To find the biaxial strain in the (10-10) plane that brings the volume per atom of TaMoS4 (P-3m1) to 18.53 Å³ (within 0.05 Å³), a series of PBE+D3(BJ) calculations was run in VASP. Only the following settings can be checked: -1.6, -0.8, 0, +0.8 and +1.6 %.

At 0 %, the starting point, the result is 18.05 Å³.
Current result: too low. It is known that stretching a crystal usually gives it more volume. That points to +0.8 %, which gives 18.29 Å³.
Drawing a straight line through the last two results puts the target near +1.60 %. At +1.6 %, the nearest setting available, the result is 18.53 Å³.
This lies within tolerance of the target of 18.53 Å³, and the search ends after three runs.